For Co2Ir (CdI2 type) I looked for the biaxial strain in the (0001) plane that gives a volume per atom of 11.954 Å³, accepting a deviation of up to 0.030 Å³. The calculations were done with PBEsol in VASP. Runs are available only at -1, 0, +1 and +2 %.

A first calculation at +1 % yields 12.110 Å³. The value so far is too high. Since stretching a crystal usually gives it more volume, I moved to 0 %, which gave 11.934 Å³. That is within tolerance, so I stopped there. Exactly 11.954 Å³ would need about +0.11 %, interpolated between the runs.